Among 13 crystals of space group Pmc2_1, the question is which has a volume per atom of 15.04 Å³, within 0.40 Å³. To answer it, candidates are calculated in turn with SevenNet-0 in SevenNet 0.13.0. The following table gives the known mean atomic mass of every candidate.

| candidate | mean atomic mass (u) |
|---|---|
| Al2FeCo | 42 |
| Ni4Si3Ge | 49 |
| Cu2BrCl | 61 |
| WSiC2 | 59 |
| ZrHfSi2 | 81 |
| HfCo2WSi2 | 89 |
| CoAuSi2 | 78 |
| Al2CoCu | 44 |
| FeCoB2 | 34 |
| GaAlSb2 | 85 |
| TiNi2MoSi2 | 53 |
| NiPtSi2 | 77 |
| AlNi2As | 55 |

Within crystals of space group Pmc2_1, the volume per atom has mostly been larger where the mean atomic mass is higher, according to earlier results. This rule, limited to crystals of space group Pmc2_1, steers the choice of candidates.

The first candidate is Al2CoCu, with a volume per atom of 12.67 Å³.

Because this is too low, we try AlNi2As, which has a higher mean atomic mass (55 u), and obtain 13.47 Å³.

A linear estimate through the last two results gives a mean atomic mass of about 77 u. Next is NiPtSi2, with 77 u, the closest among the remaining candidates. The result is 13.72 Å³.

The value is too low. A higher mean atomic mass should help, so ZrHfSi2 (81 u) is next. Its result is 17.51 Å³.

The value is too high. A lower mean atomic mass should help, so CoAuSi2 (78 u) is next. Its result is 14.30 Å³.

No crystal was found. Taken together, the computed values and the search rule indicate that the wanted mean atomic mass lies between 78 u and 81 u. None of the candidates not yet computed falls there. Of the crystals computed, CoAuSi2 came closest, with 14.30 Å³.